# Identifying a crystal with a specified effective hole mass among crystals that contain gallium

The task is to identify, among 13 crystals that contain gallium, one with an effective hole mass of 1.052 mₑ within 0.030 mₑ. Calculations with r2SCAN+rVV10 in the unnamed code are carried out for one candidate at a time. For each candidate, the minimum direct gap has been determined in earlier calculations. These values are as follows.

| candidate | structure | minimum direct gap (eV) |
|---|---|---|
| Ga2AsP | P3m1 | 1.5 |
| Ga4SbAsP2 | I-42m | 1.0 |
| Sc3AlGaN5 | R3m | 1.9 |
| Sc6GaN7 | C2/m | 1.2 |
| Ga3AlN4 | P3m1 | 2.8 |
| Ga6AsN5 | R32 | 0.4 |
| AlGa5N6 | R3 | 2.8 |
| Ga3InSe4 | P3m1 | 1.1 |
| AlGa2As2P | Pm | 1.7 |
| AlGa5P6 | R3 | 1.9 |
| LaAl2GaO6 | R3 | 4.8 |
| Ga3InTeSe3 | P3m1 | 0.8 |
| LaScGa2O6 | I-42m | 3.6 |

The choice among the candidates draws on earlier results for crystals that contain gallium, in which those with a larger minimum direct gap mostly also have a larger effective hole mass.

The first candidate is AlGa5N6, whose effective hole mass comes out as 0.497 mₑ. As the value is too low, the search moved to a larger minimum direct gap, taking LaScGa2O6 (3.6 eV). The outcome was 1.047 mₑ. As this agrees with the target of 1.052 mₑ, the crystal in question is the one sought, found after two runs.